Which of 11 crystals that contain titanium has a density of states near the Fermi level of 0.33 states/eV per atom, to within 0.01 states/eV per atom? Calculations with PBEsol in SIESTA 5.4.2, one candidate at a time, answer this. The mean nearest-neighbour distance of each candidate is already known from earlier calculations and is listed below.

```
candidate	structure	mean nearest-neighbour distance (Å)
HfTiS4	R-3m	2.4649
ZrTiSi2Ge2	F222	2.6417
ZrTi3N4	Cmmm	2.1280
ZrTiSi2	Pmmn	2.6102
TiZnPt2	Heusler	2.6726
Sr2Ti2O5	P4/mmm	2.1131
TiNbC2	R-3m	2.1829
HfTiN2	P-6m2	2.1725
Ti3CoPd2Ge3	Amm2	2.4761
Ti3Ru2W	P4/mmm	2.6625
ZrTi2TaSi4	Pm	2.5043
```

The choice is guided by earlier results for crystals that contain titanium, in which candidates with a larger mean nearest-neighbour distance mostly have a higher density of states near the Fermi level. For TiZnPt2, the first candidate, the calculated density of states near the Fermi level is 0.66 states/eV per atom. This is above the target, so we move to a crystal with a smaller mean nearest-neighbour distance, namely TiNbC2 (2.1829 Å), which gives 0.31 states/eV per atom. The value falls short of the target, which points to a larger mean nearest-neighbour distance. The next candidate is HfTiS4, with 2.4649 Å, giving 0.40 states/eV per atom. The search has ended without a match. Going by the results so far and the rule that guided the search, the crystal we are after should have a mean nearest-neighbour distance between 2.1829 Å and 2.4649 Å, but none of the untried candidates falls in that range. The nearest result was for TiNbC2, at 0.31 states/eV per atom.